## Which biaxial strain in the (001) plane gives ZnAlGaO4 (Imma) the wanted strain normal to the plane

Here is how I found the biaxial strain in the (001) plane at which ZnAlGaO4 (Imma) has a strain normal to the plane of −2.8 %, to within 0.3 %. All runs were done with PBEsol in VASP 6.6.1. Runs are possible only at -2.4, -1.2, +1.2 and +2.4 %, so that is the set of settings to choose from.

The first run, at +1.2 %, gave −1.3 %. Since the value was too high and a crystal that is stretched in a plane usually gets thinner across it, the sensible next step was +2.4 %. It gave −2.7 %. Since this lies within the tolerance, the search was complete after two runs.